Aim: among 10 crystals that contain chlorine, find one with a longitudinal speed of sound of 3.1 km/s, within 0.1 km/s. Candidates are calculated one by one with PBE+D3 in CP2K. Each candidate's mean nearest-neighbour distance, taken from earlier calculations:

<table>
<tr><th>candidate</th><th>structure</th><th>mean nearest-neighbour distance (Å)</th></tr>
<tr><td>AgCl</td><td>rock salt</td><td>2.772</td></tr>
<tr><td>LiCl</td><td>rock salt</td><td>2.547</td></tr>
<tr><td>Li2CdCl4</td><td>spinel</td><td>2.511</td></tr>
<tr><td>CsRb3Br2Cl2</td><td>I4/mmm</td><td>3.468</td></tr>
<tr><td>NaCl</td><td>rock salt</td><td>2.841</td></tr>
<tr><td>CsRbCl2</td><td>R-3m</td><td>3.441</td></tr>
<tr><td>Cs3RbBr2Cl2</td><td>I4/mmm</td><td>3.563</td></tr>
<tr><td>KCl</td><td>rock salt</td><td>3.193</td></tr>
<tr><td>Li4ZnCdCl8</td><td>F-43m</td><td>2.426</td></tr>
<tr><td>RbCl</td><td>rock salt</td><td>3.373</td></tr>
</table>

Earlier results for crystals that contain chlorine show that a larger mean nearest-neighbour distance mostly goes with a lower longitudinal speed of sound, which guides the choice. The first candidate, Cs3RbBr2Cl2, gives 2.4 km/s. To go up, the next choice is KCl, whose mean nearest-neighbour distance of 3.193 Å is smaller. It gives 3.8 km/s. A straight line through the last two results puts the target at a mean nearest-neighbour distance of about 3.378 Å. Of those left, RbCl comes nearest (3.373 Å) and gives 2.9 km/s. Search closed without a match. The results so far and the search rule place the wanted crystal at a mean nearest-neighbour distance between 3.193 Å and 3.373 Å, but none of the untried candidates falls in that range. The closest result was that of RbCl, at 2.9 km/s.